## Setting the biaxial strain in the (001) plane to reach a target band gap in Ga6As5P (Cm)

At which biaxial strain in the (001) plane does the band gap of Ga6As5P (Cm) come to 0.950 eV, within 0.008 eV? We answered this with r2SCAN+D3(BJ) calculations in GPAW. The structures used here had been relaxed with PBE. Only -2.25, -1.5, -0.75 and 0 % are available as settings for the runs.

The first run, at 0 %, gives 0.887 eV.
An extreme setting was tried first. It gave a value that was too low, which left settings on one side only. The second run, with −0.75 %, gave 0.954 eV.
This lies within the tolerance, which ends the search after two runs.